Finding the biaxial strain in the (001) plane that sets the mean nearest-neighbour distance of Mn2ZnSe4 (spinel)

Worked exercise: using PBEsol in VASP, determine the biaxial strain in the (001) plane for which the mean nearest-neighbour distance of Mn2ZnSe4 (spinel) equals 2.4504 Å to within 0.0008 Å. Only the settings -1.5, -1, -0.5 and 0 % can be computed. Intermediate values are not available.

The first run, at -1 %, gives 2.4479 Å. Our value is too low at this stage. Since stretching a crystal usually moves its atoms apart, the next setting to try is 0 %, and it gives 2.4555 Å.

A straight line through the last two runs reaches the target at about -0.67 %. The nearest available setting is -0.5 %, which gives 2.4518 Å. The neighbouring settings -1 % and -0.5 % give results on either side of the target of 2.4504 Å, and neither is within the tolerance. Of the two, -0.5 % comes closer, with 2.4518 Å. If the result varied linearly between them, the target would be reached at about -0.68 %.